Matching a target volume per atom within a set of crystals of space group Pbam

Which of 10 crystals of space group Pbam has a volume per atom of 17.4 Å³, within 0.6 Å³? To find out, we calculate the volume per atom for one candidate after another with r2SCAN in the unnamed plane-wave code. Below, each candidate is shown with its mean atomic mass, known beforehand.

```
candidate,mean atomic mass (u)
Nb2Pd3Se8,87
Ca2Co2O5,31
Ca2Ir2O5,61
Zn2SiO4,32
Sc2Pt3Si2,104
Ca2Cr2O5,29
Nb2Se5,83
Nb2S5,49
Nb2O5,38
Al4Bi2O9,45
```

Earlier results for crystals of space group Pbam show that those with a higher mean atomic mass mostly have a larger volume per atom, and this guides which candidate to try next. Starting with Nb2S5, the volume per atom is 27.0 Å³. Because the result is too high, we choose Ca2Cr2O5 next, whose mean atomic mass of 29 u is lower. Its value is 11.6 Å³. Drawing a straight line through the two latest results suggests a mean atomic mass of roughly 37 u. The closest remaining crystal is Nb2O5, at 38 u, which yields 17.2 Å³. This is within the tolerance, so Nb2O5 is the answer, with a value of 17.2 Å³.